This memo records a search for the strain along [010] under uniaxial stress at which PtIrSiGe (P2_1/m) reaches a density of 13.417 g/cm³, give or take 0.010 g/cm³. All runs use PBEsol in VASP. Runs are available only at -4.5, -3, -1.5 and 0 %.

My first setting was 0 %, which gives 13.343 g/cm³.

The value so far is too low. Since stretching a crystal usually lowers its density, I moved to −1.5 %, which gave 13.418 g/cm³.

The result is within tolerance of the target, so no further runs are needed. Total: two runs.

Exactly 13.417 g/cm³ would need about −1.48 %, interpolated between the runs.